# Volume per atom of ZnSnAsP (I2_12_12_1) as a function of strain along [100] under uniaxial stress

The question considered here is at which strain along [100] under uniaxial stress the volume per atom of ZnSnAsP (I2_12_12_1) reaches 24.140 Å³, to within 0.010 Å³. It is answered by calculations with HSE06 in VASP. Only the settings 0, +1.2, +2.4 and +3.6 % are accessible to calculation.

The initial run is made at 0 %. It gives 24.040 Å³.

The value obtained so far is too low. Since stretching a crystal usually gives it more volume, the next run is made at +1.2 %, which gives 24.144 Å³.

This result agrees with the target of 24.140 Å³ within the tolerance, and the search ends after two runs.

Exactly 24.140 Å³ would, on interpolation between the runs, correspond to a setting of about +1.15 %.